We look for the strain along [0001] under uniaxial stress at which the maximum zone-centre phonon frequency without LO shift of Mg2SiO4 (P-3m1) equals 892 cm⁻¹, allowing a tolerance of 1 cm⁻¹. The answer comes from calculations with rigid-ion Morse in LAMMPS. Keep in mind that runs exist only for -1, 0, +1 and +2 %, so the answer must be one of these settings.

A first calculation at 0 % yields 889 cm⁻¹.

The value falls short of the target, but from one run the direction cannot be known. A second run at −1 % gives 892 cm⁻¹. This is within the tolerance, so the search ends here.